**Setting the lattice parameter b of GaIn5Sb6 (C2/m) through the pressure**

We determine the pressure for which the lattice parameter b of GaIn5Sb6 (C2/m) comes to 5.983 Å, within 0.004 Å, by a sequence of calculations with MACE-MPA-0 in MACE 0.3.16. At settings other than 0, 0.5, 1 and 2 GPa, no runs could be done.

The first run, at 1 GPa, gives 6.022 Å.
The current result is too high, and pressure usually shortens the lattice parameters. This fixes the side on which the next setting is chosen. At 2 GPa the calculation gives 5.986 Å.
Since this value satisfies the tolerance, the search terminates after two runs.